The question was which of 12 films that contain germanium has an ionisation energy of 5.329 eV, within 0.080 eV. The ionisation energy had to be calculated with LDA in Quantum ESPRESSO 7.5 for one candidate at a time.

From earlier calculations, the band gap of every candidate is already known. The values are as follows.

| candidate | crystal structure | film | band gap (eV) |
|---|---|---|---|
| Si2Ge2SnC(11-20) | P3m1 | 3.8 Å | 0.59 |
| Ge3C(11-20) | P3m1 | 7.2 Å | 0.50 |
| Si3Ge(11-20) | P3m1 | 5.8 Å, H-capped | 2.02 |
| Sc2GeTe3Se(010) | Imm2 | 5.7 Å | 0.34 |
| Cs2GeCl6(111) | Fm-3m | 11.4 Å | 2.10 |
| Zn2GeS4(101) | I-42m | 9.3 Å | 2.49 |
| SiGe(001) | Pmma | 11.0 Å, H-capped | 0.97 |
| SiGe4(100) | C2/m | 5.7 Å, H-capped | 1.50 |
| Si2GeC(11-20) | P3m1 | 3.4 Å | 0.61 |
| GeO2(0001) | P3_221 | 7.5 Å | 2.90 |
| SiGeN2O(010) | Cc | 11.2 Å | 2.43 |
| SiGe2C(11-20) | R3m | 3.5 Å | 0.65 |

Among films that contain germanium, a larger band gap has mostly gone together with a higher ionisation energy in earlier results, and this guided the search.

The first candidate was Ge3C(11-20), for which the ionisation energy came out as 4.884 eV.

That is too low, so I took a crystal with a larger band gap next: SiGe(001), with a band gap of 0.97 eV. It gave 4.842 eV.

The result for SiGe(001) moved away from the target, against the rule of thumb, so the band gap is evidently not all that counts. I continued the search nonetheless. As the value was too low, I moved to SiGe4(100), whose band gap of 1.50 eV is larger. It gave 5.020 eV.

The last two results, taken on a straight line, point to a band gap of about 2.42 eV. With 2.43 eV, SiGeN2O(010) comes nearest of the remaining candidates, and its result was 6.876 eV.

As the value was too high, I moved to Si3Ge(11-20), whose band gap of 2.02 eV is smaller. It gave 5.280 eV.

This is the crystal I was looking for, so the search ends here.